At which biaxial strain in the (001) plane does the mean nearest-neighbour distance of AlB2N3 (I-4m2) reach 1.659 Å, within 0.001 Å? Calculations with MS2 in VASP answer this. Only the values -1.6, -0.8, 0, +0.8 and +1.6 % can be sampled in the calculations.

A first run at 0 % yields 1.645 Å. The value so far is too low. We know that stretching a crystal usually moves its atoms apart. The next run therefore used +0.8 %. It gave 1.651 Å.

A straight line through the last two runs reaches the target at about +1.87 %. The nearest available setting is +1.6 %, which gives 1.658 Å. This is within the tolerance of the target. The search ends here.